The Young's modulus of crystals of three elements and a search for a target value

Our candidates are 12 crystals of three elements. The goal is a Young's modulus of 125.0 GPa, within 10.0 GPa. Each calculation uses PBE in the unnamed code and covers one crystal.

Earlier calculations give the volume per atom of each candidate. Here they are.

```
candidate  structure  volume per atom (Å³)
Mg4ZnO5         R-3m                   9.7
Sc3In2N5        R-3m                  12.1
CsRbBr2       P4/mmm                  39.6
Sc3GaN4        P-43m                  13.9
IrWO4         P2_1/c                  11.3
Na2CdGe        F-43m                  22.2
Li2MgAg       P4/mmm                  18.0
Sc3GaN4         Cmmm                  11.1
Cs2SnCl6       Fm-3m                  34.6
Si4SnC5         P3m1                  11.6
TiNb2N3         C2/m                  10.4
In2TeSe       P4/mmm                  28.6
```

Earlier results give us a rule of thumb for crystals of three elements. When the volume per atom is larger, the Young's modulus is mostly lower. This guides which candidate we try. We start with In2TeSe. The result is 55.0 GPa. This is too low, so we go to a crystal with a smaller volume per atom. That is Na2CdGe, with 22.2 Å³. Its result is 35.2 GPa. This is further from the target than before, even though Na2CdGe was chosen by the rule of thumb. Clearly the volume per atom is not the only thing that matters. We keep going. We are below the target. So we look for a smaller volume per atom. Sc3GaN4 (P-43m), at 13.9 Å³, gives 127.5 GPa. That is close enough to 125.0 GPa. This crystal is the one we wanted.